Finding a given effective electron mass among crystals that contain antimony

Task: find which of 13 crystals that contain antimony has an effective electron mass of 0.263 mₑ, within 0.020 mₑ. Effective electron mass calculated one candidate at a time with PBEsol in VASP 6.6.1. Earlier calculations give the following band gap for the candidates.

```
candidate      structure  band gap (eV)
K3Sb               Fm-3m          0.814
Rb2AgSb             Cmcm          1.193
Mg6SbAs2P           Fmm2          0.902
Al5Sb3As2          I-4m2          0.715
BiSbO4            P2_1/c          1.438
TaNb2SbO10          P4mm          1.048
KBeSb           P6_3/mmc          0.722
Mg3SbH3            Pm-3m          1.349
Ga6Sb2AsP3            P1          0.500
Al2GaInSb2AsP         Cm          0.549
Ga4InSb2P3            Cm          0.316
MgSb2O6         P4_2/mnm          1.217
Ca4SbPO             Amm2          0.944
```

Guide for the search: in earlier results for crystals that contain antimony, effective electron mass mostly rises with band gap, a larger band gap going with a larger effective electron mass.

Run 1, Rb2AgSb: effective electron mass 0.441 mₑ.

Above target, so smaller band gap next: K3Sb, band gap 0.814 eV, gives 0.117 mₑ.

From the last two results, linearly, target at band gap ≈ 0.985 eV. Ca4SbPO comes closest with 0.944 eV and gives 0.244 mₑ.

This is the crystal sought. Search closed.